Here is the search for a volume per atom of 14.48 Å³, within 0.30 Å³, among 11 crystals that contain ruthenium. Each candidate was calculated in turn with PBEsol in GPAW. Here are the known values of the mean atomic mass for all the candidates.

| candidate | mean atomic mass (u) |
|---|---|
| Fe2RuBiO6 (R3) | 51.77 |
| LaRu2P2 (I4/mmm) | 80.60 |
| Y5Ru2 (C2/c) | 92.38 |
| RuTeSe (Pmn2_1) | 102.55 |
| RuO2 (I4_1/amd) | 44.36 |
| RuWP2 (Pmn2_1) | 86.71 |
| ScRuGe (P-62m) | 72.89 |
| Co2NiRuSi8 (C2/m) | 41.86 |
| NiCuRu (I4mm) | 74.44 |
| Al3NiRhRu (P4mm) | 57.27 |
| PtRhRu2 (P3m1) | 125.03 |

Among crystals that contain ruthenium, a higher mean atomic mass has mostly gone with a larger volume per atom in earlier results. That steered which candidate I picked next.

I started with RuO2, which gave 11.79 Å³.

The value was below the target. Going to a higher mean atomic mass meant Al3NiRhRu, at 57.27 u, which gave 12.80 Å³.

The last two results, joined by a straight line, point to a mean atomic mass of about 78.74 u. Among those left, LaRu2P2 is closest with 80.60 u. Its result was 17.09 Å³.

Going by a straight line through the last two results, a mean atomic mass of about 66.41 u should hit the target. That made ScRuGe, with 72.89 u, the next choice, and it gave 15.81 Å³.

The search has come to an end without a match. Going by the results so far and the rule that guided the search, the crystal we want should have a mean atomic mass between 57.27 u and 72.89 u, but none of the untried candidates falls in that range. The closest I got was ScRuGe, at 15.81 Å³.